The pressure is sought at which MgCdSn2O6 (R3) has a volume per atom of 11.5 Å³, with a tolerance of 0.1 Å³. Calculations with PBE in GPAW 26.7.0 decide the question. Runs can be performed at 0, 4, 8 and 16 GPa, and at no other setting.

Starting at 0 GPa, the result is 12.5 Å³. The setting 8 GPa is chosen next, since the value so far is too high and pressure lowers the volume per atom. The calculation at 8 GPa gives 11.8 Å³. Right direction, insufficient step. Next run at 16 GPa: 11.3 Å³. The search ends without a setting within the tolerance. The neighbouring settings 8 GPa and 16 GPa give results on either side of 11.5 Å³. The nearest result is that of 16 GPa, 11.3 Å³. A straight line between the two results gives the target at approximately 12.8 GPa.